To find the biaxial strain in the (001) plane at which the band gap of HfGe3O8 (Cmmm) comes to 2.899 eV, give or take 0.020 eV, I did a series of r2SCAN runs in VASP. I have -3.6, -2.4, -1.2 and 0 % to choose from when setting up runs, and nothing in between.

Starting at −3.6 %, I get 3.019 eV.
Since the starting setting was already an extreme one and the result was too high, I could only move in one direction. The next run, with −2.4 %, gives 2.899 eV.
The target of 2.899 eV is met within the tolerance, and the search stops.